The question is which of 12 crystals that contain caesium has a band gap of 2.6 eV, within 0.2 eV. We calculate the band gap with HSEsol in VASP, one candidate at a time. The crystal structures were relaxed beforehand with PBEsol, a different method from the one used for these values.

For each candidate we already know the mean atomic mass, as shown below.

| candidate | structure | mean atomic mass (u) |
|---|---|---|
| CsKSe3 | Cm | 81.8 |
| Cs2SnCl6 | Fm-3m | 66.4 |
| CsRbMnHgF6 | P4_2/mmc | 58.8 |
| CsKPdF6 | F-43m | 43.6 |
| CsKSe | half-Heusler | 83.7 |
| CsNaF2 | P4/mmm | 48.5 |
| Cs2PtC2 | P-3m1 | 97.0 |
| Cs2LiVS4 | Fddd | 56.5 |
| CsCu2Br3 | Cmcm | 83.3 |
| CsKInAgCl6 | F-43m | 60.7 |
| CsLaTe2 | R-3m | 131.8 |
| Cs2MgZnF6 | Fm-3m | 46.9 |

Within crystals that contain caesium, earlier results link a higher mean atomic mass to a smaller band gap in most cases. This relation shapes the choice of candidates. The search begins with CsLaTe2, with a band gap of 2.1 eV. Too low. We therefore moved to a lower mean atomic mass and took Cs2PtC2, with 97.0 u. It yields 1.8 eV. This is a step away from the target. Cs2PtC2 does not follow the rule of thumb, so the mean atomic mass cannot be the whole story. Since the value is too low, we picked CsKSe, which has a lower mean atomic mass of 83.7 u. The result is 2.7 eV. This crystal is the one we were looking for, so the search stops here.